This section looks for a density of 9.7 g/cm³ among 12 crystals that contain tungsten, with a tolerance of 0.4 g/cm³. Calculations use PET-OMAD-S in UPET and are done one by one.

The mean atomic mass of each candidate is already known. It is listed below.

| candidate | structure | mean atomic mass (u) |
|---|---|---|
| Ba2CaWO6 | I4/m | 59.46 |
| Cr3W | Fm-3m | 84.96 |
| AgW2O6 | Fm-3m | 63.50 |
| Hf2WSiC4 | P3m1 | 77.12 |
| TaWC2 | P4/mmm | 97.20 |
| TaCuW2 | F-43m | 153.04 |
| Ti3Zn4W3 | Amm2 | 95.66 |
| TaW2MoN4 | P3m1 | 87.58 |
| NbWO5 | I4mm | 50.96 |
| W2N | R-3m | 127.23 |
| TiWO5 | Pmn2_1 | 44.53 |
| VWO4 | Cmmm | 49.80 |

Earlier data on crystals that contain tungsten show a trend. A higher mean atomic mass mostly comes with a higher density.

The first candidate is TaCuW2. Its density comes out at 16.6 g/cm³.

To bring the value down, a crystal with a lower mean atomic mass is chosen. This is TaWC2 (97.20 u), which gives 15.2 g/cm³.

This is too high. A crystal with a lower mean atomic mass is next: Ba2CaWO6, with 59.46 u. It gives 6.7 g/cm³.

Linear estimate: a mean atomic mass of about 72.78 u. Nearest candidate left: Hf2WSiC4, with 77.12 u. Result: 9.5 g/cm³.

This crystal matches the target. No further candidates are needed.